This search covers 11 crystals of the CsCl type. The target is a maximum zone-centre phonon frequency without LO shift of 283.7 cm⁻¹, within 7.0 cm⁻¹. PBEsol calculations in Quantum ESPRESSO are run for one candidate at a time. Earlier calculations give the volume per atom for every candidate. The following table lists them.

| candidate | volume per atom (Å³) |
|---|---|
| AlPd | 14.104 |
| MgIn | 22.697 |
| ZrHf | 21.533 |
| TlHg | 26.265 |
| LaZn | 25.101 |
| HfIn | 21.208 |
| MgZn | 17.189 |
| AlFe | 11.514 |
| YHg | 24.635 |
| YCd | 25.003 |
| YZn | 21.765 |

For crystals of the CsCl type, earlier results link the volume per atom and the maximum zone-centre phonon frequency without LO shift. Where the volume per atom is larger, the maximum zone-centre phonon frequency without LO shift is mostly lower. This guides the selection.

The search begins with HfIn, which gives a maximum zone-centre phonon frequency without LO shift of 147.5 cm⁻¹. This is too low. A crystal with a smaller volume per atom is next: AlPd, with 14.104 Å³. It gives 238.5 cm⁻¹. The result falls short of the target. So we choose AlFe, whose volume per atom is smaller at 11.514 Å³. Its result is 360.1 cm⁻¹. After three runs, the screening stops without a suitable crystal. The wanted volume per atom should lie between 11.514 Å³ and 14.104 Å³, given the results and the rule that guided the search. No candidate left to try falls inside this window. The nearest value came from AlPd, with 238.5 cm⁻¹.